The question considered here is which strain along [010] under uniaxial stress brings the minimum direct gap of Ge8Te3Se4S (Pm) to 0.61 eV, to within 0.01 eV. It is answered by calculations in VASP 6.6.1 with rev-vdW-DF2. Runs were possible at 0, +1.5, +3 and +4.5 % only, and the discussion below is confined to these settings.

The first calculation, at 0 %, gives 0.47 eV. The value obtained at the extreme setting used first is too low. This leaves only the settings on one side to be examined, beginning with +3 %, for which the calculation gives 0.61 eV. As this value is within the tolerance of the target, the search is concluded, having required two runs in total.